Locating a chosen Young's modulus among crystals of two elements

The search concerns 12 crystals of two elements, and the goal is a Young's modulus of 71 GPa, within 10 GPa. With HSE06 in the unnamed plane-wave code, the candidates are calculated one at a time. Earlier calculations give the volume per atom of each candidate, as listed in the following table.

| candidate | structure | volume per atom (Å³) |
|---|---|---|
| IrGe | Pnma | 15.3 |
| Ta3Ir | Pm-3n | 16.9 |
| WGe2 | I4/mmm | 14.9 |
| Ta3Pd | Pm-3n | 17.2 |
| NiB | Cmcm | 7.8 |
| In2Rh | P4/mmm | 21.0 |
| CoSn | P6/mmm | 16.3 |
| Ti3Ag5 | Amm2 | 17.4 |
| AlPd | CsCl type | 14.2 |
| Au4W | I4/m | 16.9 |
| In2Pd | antifluorite | 21.9 |
| VMo7 | P4/mmm | 15.1 |

Earlier results for crystals of two elements show that those with a larger volume per atom mostly have a lower Young's modulus. This trend guides the choice of candidates. We begin with VMo7, which gives 342 GPa. This is too high, so a crystal with a larger volume per atom comes next: In2Pd, with 21.9 Å³. It gives 73 GPa. Since this falls within the tolerance, the search is complete and this crystal is the answer.